The task was to determine the strain along [0001] under uniaxial stress that brings the density of GaAlN2 (P3m1) to 4.701 g/cm³ within 0.005 g/cm³. I used PET-OMat-S+D3(BJ) in UPET 0.3.1 for this. Only the settings -1, 0, +1 and +2 % can be run, and no values in between.

I began at 0 %, which gave 4.727 g/cm³. It is known that stretching a crystal usually lowers its density. As the value was too high, the next run used +1 %, and the result was 4.698 g/cm³. As this is within the tolerance, no further runs were needed. The search took two runs in total. An interpolation between the runs puts the setting for exactly 4.701 g/cm³ at about +0.90 %.